We search 10 crystals of space group I4/mmm for a basal-plane Drude plasma energy of 7.01 eV within 0.10 eV, calculating each candidate separately with PBEsol in the unnamed code. The table below shows the Fermi velocity of each candidate, as found in earlier calculations.

\begin{tabular}{lr}
\hline
candidate & mean Fermi velocity (×10⁵ m/s) \\
\hline
AuPd3 & 2.475 \\
Ta2CuIr & 4.494 \\
NiCu2 & 4.394 \\
Cu3Si & 8.888 \\
Ag3Au & 12.885 \\
Cu2AgAu & 10.944 \\
NbNi3 & 4.033 \\
Nb2V & 3.981 \\
V2Sn & 3.297 \\
AgRu3 & 3.701 \\
\hline
\end{tabular}

In earlier results, crystals of space group I4/mmm whose Fermi velocity is higher mostly show a basal-plane Drude plasma energy that is higher. The choice of candidates relies on this.

For Nb2V, the first candidate, the calculation yields 7.73 eV.

Since the value is too high, we move to a lower Fermi velocity and calculate AuPd3 (2.475 ×10⁵ m/s), which yields 5.54 eV.

A linear estimate through the last two results gives a Fermi velocity of about 3.486 ×10⁵ m/s for the target. V2Sn, at 3.297 ×10⁵ m/s, comes closest among those left and yields 3.86 eV.

The result for V2Sn moves away from the target, against the rule of thumb, so the Fermi velocity is not all that counts. Since the value is too low, we move to a higher Fermi velocity and calculate AgRu3 (3.701 ×10⁵ m/s), which yields 7.04 eV.

With this result inside the tolerance, the search is complete.